For Ge2SiN4 (I-42d), the question is which biaxial strain in the (001) plane gives a minimum direct gap of 4.18 eV, to within 0.03 eV. It is answered with HSE06@PBE calculations in GPAW. Each structure had first been relaxed with PBEsol. Only the following settings can be calculated: -2, -1, 0, +1 and +2 %.

Starting at -1 % gives 4.34 eV. The value is too high. With only one run the direction is unknown, so a second run follows at 0 %, giving 4.19 eV. This is within the tolerance, so the search ends.